The band gap of crystals of space group I-4 and a search for a target value

Our candidates are 14 crystals of space group I-4. The goal is a band gap of 0.69 eV, within 0.10 eV. Each calculation uses PBEsol in VASP and covers one crystal. From earlier calculations, each candidate has a known formation energy. The table collects them.

<table>
<tr><th>candidate</th><th>formation energy (eV/atom)</th></tr>
<tr><td>BaSrTiSnO6</td><td>-2.78</td></tr>
<tr><td>Mg2SiSnN4</td><td>-0.86</td></tr>
<tr><td>AlGaCu2Te4</td><td>-0.27</td></tr>
<tr><td>Li2AlBS4</td><td>-1.04</td></tr>
<tr><td>LiAgB2S4</td><td>-0.57</td></tr>
<tr><td>AlGa4Sb5</td><td>-0.12</td></tr>
<tr><td>CaMgInAgSe4</td><td>-0.90</td></tr>
<tr><td>VBi2PO8</td><td>-2.02</td></tr>
<tr><td>AlGa4Bi5</td><td>0.07</td></tr>
<tr><td>VAlS4</td><td>-0.73</td></tr>
<tr><td>Si4Ge5Sn</td><td>0.03</td></tr>
<tr><td>Hg2GeSnAs4</td><td>0.02</td></tr>
<tr><td>CdAg2SiTe4</td><td>-0.12</td></tr>
<tr><td>NaInRe2O8</td><td>-1.58</td></tr>
</table>

To choose, we use what earlier results show for crystals of space group I-4. Those with a higher formation energy mostly have a smaller band gap. The first candidate is BaSrTiSnO6. Its band gap comes out as 3.01 eV. The result is too high. We move to a higher formation energy and take Mg2SiSnN4 (-0.86 eV/atom). It gives 2.10 eV. Too high. The next candidate should have a higher formation energy. We choose AlGa4Bi5, whose formation energy is 0.07 eV/atom, and get 0.00 eV. The linear estimate from the last two results is a formation energy of about -0.24 eV/atom. AlGaCu2Te4, at -0.27 eV/atom, is the nearest one left. Its result is 0.66 eV. So the search ends here, after four runs. This is the crystal we wanted.